# Finding the biaxial strain in the (010) plane that gives Li2HfMoO6 (C2) a target density

Using PBE in CP2K, we looked for the biaxial strain in the (010) plane at which the density of Li2HfMoO6 (C2) equals 5.12 g/cm³ to within 0.01 g/cm³. The calculations can only be carried out at -2.4, -1.6, -0.8 and 0 %, so the answer has to come from among these settings.

At 0 %, the first calculation yields 5.08 g/cm³. Our current value is too low. Physics points the way here: stretching a crystal usually lowers its density. Following that, we moved to -1.6 % and obtained 5.21 g/cm³. A straight line through the last two runs reaches the target at about -0.49 %. The nearest available setting is -0.8 %, and it gives 5.14 g/cm³. The target of 5.12 g/cm³ lies between the results for -0.8 % and 0 %, two neighbouring settings, and neither is close enough to count. The search therefore ends with -0.8 % as the closest setting, at 5.14 g/cm³. Linear interpolation between the two results suggests the target would be reached at about -0.53 %.